Here we ask which of 8 crystals that contain phosphorus comes within 0.020 μB of a net spin moment per atom of 1.139 μB. Calculations with LAK in VASP 6.6.1 are run for one candidate after another. The crystal structures had been relaxed beforehand with PBE. The table below gives the density of states near the Fermi level for each candidate, taken from earlier calculations.

| candidate | structure | DOS within 0.2 eV of the Fermi level (states/eV per atom) |
|---|---|---|
| MnP | NiAs type | 0.479 |
| Mn2AsP | Pmc2_1 | 0.568 |
| Mn2P | P-62m | 0.671 |
| KMnP | P4/nmm | 0.580 |
| Mn2AlP | P2_1 | 0.382 |
| FePtP | P-62m | 0.320 |
| Fe2BiP | P-6m2 | 0.723 |
| MnNiP | P-62m | 0.497 |

Earlier results for crystals that contain phosphorus show that those with a higher density of states near the Fermi level mostly have a larger net spin moment per atom as well. We use this to guide the choice among the candidates.

The first candidate is Mn2AlP, and its net spin moment per atom comes out at 1.040 μB. The value lies below the target, so we turn to MnNiP, whose density of states near the Fermi level of 0.497 states/eV per atom is higher. It comes out at 1.140 μB. This crystal matches the target of 1.139 μB, so the search ends after two runs.